The task is to find which of 10 crystals of space group I-42m comes to a band gap of 4.50 eV, allowing 0.10 eV. The candidates are calculated with revPBE in SIESTA, one at a time. The crystal structures used here had been relaxed beforehand with a different method, PBE.

The table below lists the known mean atomic mass for each of the candidates.

| candidate | mean atomic mass (u) |
|---|---|
| SrZr2PbO6 | 57.3 |
| SrTi2PbO6 | 48.7 |
| ZrHf2TiO8 | 52.0 |
| SrSn2PbO6 | 62.8 |
| SrHf2PbO6 | 74.8 |
| SrNb2PbO6 | 57.7 |
| ZrHf3O8 | 62.9 |
| ZrSn3O8 | 47.9 |
| ZrHf2SnO8 | 57.9 |
| Si7Ge | 33.7 |

The choice of candidates was guided by a trend seen in earlier results for crystals of space group I-42m: those with a higher mean atomic mass mostly have a larger band gap. For the first candidate, ZrHf2SnO8, the calculated band gap is 3.62 eV. This is too low, so the next candidate has a higher mean atomic mass: ZrHf3O8, with 62.9 u. It gives 4.43 eV. This is within the tolerance of the target, so this crystal is the one that was looked for.